We want the volume per atom of GaCuSeS (Cc) at 19.65 Å³, within 0.08 Å³, and need the pressure that gets us there. Method: PBEsol, program: GPAW. The available settings are limited to 0, 2, 4 and 8 GPa, and the answer must be sought among these.

We started at 0 GPa and got 20.08 Å³. The value so far is too high. Since pressure lowers the volume per atom, the next run uses 2 GPa, which gives 19.61 Å³. That is within the tolerance, so the search stops here after two runs. If we interpolate between the runs, the exact value of 19.65 Å³ falls at about 1.83 GPa.